Among 13 crystals of space group I4_1/a, we look for a formation energy of −1.49 eV/atom within 0.10 eV/atom, computing each candidate with PBEsol in VASP.

The table below lists the volume per atom of each candidate from earlier calculations.

| candidate | volume per atom (Å³) |
|---|---|
| LuVO4 | 11.239 |
| TaAlO4 | 9.564 |
| KTcS4 | 27.323 |
| NaIO4 | 13.930 |
| CaWS4 | 23.357 |
| HfGeSe4 | 22.249 |
| KIO4 | 17.114 |
| CeAsO4 | 12.717 |
| Li4PH | 13.959 |
| Mn2ZnO4 | 10.615 |
| TlTcO4 | 17.453 |
| MoPbO4 | 14.690 |
| LiIO4 | 12.019 |

For crystals of space group I4_1/a, earlier results link a larger volume per atom with a higher formation energy in most cases. The next choice relies on this. Candidate one is CaWS4, which yields −0.88 eV/atom. Too high. Next comes TlTcO4, with a smaller volume per atom of 17.453 Å³. We obtain −1.43 eV/atom. That is within the tolerance, so the search has found its crystal.